**Density of ZrTi5N6 (C2/m) as a function of biaxial strain in the (001) plane**

At which biaxial strain in the (001) plane does the density of ZrTi5N6 (C2/m) reach 5.957 g/cm³, within 0.010 g/cm³? Calculations with PBE in the unnamed code answer this question. For this search, the permitted settings are -3, -2, -1 and 0 % and no others.

With the first setting, 0 %, the value is 5.720 g/cm³. So far the value is too low. Since stretching a crystal usually lowers its density, the next setting lies on the side that corrects this, and −2 % gives 5.884 g/cm³. The last two runs, joined by a straight line, point to about −2.9 %. Taking the nearest setting, −3 %, gives 5.962 g/cm³. With this, the search is complete after three runs.